Here the band gap of MgAl2Se2S2 (I4_1md) should come out at 1.561 eV, within 0.020 eV. The unknown is the biaxial strain in the (001) plane. We search for it with PBE runs in SIESTA 5.4.2. Before these calculations, each crystal structure had been relaxed with PBEsol. Runs are only possible at 0, +1.2, +2.4 and +3.6 %.

To begin, we take 0 %. This yields 1.927 eV.

The first setting was the outermost one available. Its value was too high. So the remaining choices all lie on one side. We try +2.4 % next and obtain 1.674 eV.

On a straight line through the last two results, the target lies at about +3.5 %. At +3.6 %, the nearest available setting, we get 1.549 eV.

That lies within the tolerance. The search is complete after three runs.